### Tuning the volume per atom of AlB3N4 (Imm2) by pressure

This search looks for the pressure giving AlB3N4 (Imm2) a volume per atom of 10.064 Å³, with a tolerance of 0.060 Å³. Each run is a PET-OMat-S+D3(BJ) calculation in UPET. For reference, the available settings are 0, 1.5, 3 and 4.5 GPa, and no others.

At 0 GPa the calculation returns 10.615 Å³. Because pressure lowers the volume per atom, and the current value is too high, 1.5 GPa is the setting to try next. It gives 10.058 Å³. That is within the tolerance of the target, so the search stops here after two runs. Exactly 10.064 Å³ would fall at about 1.48 GPa, interpolating between the runs.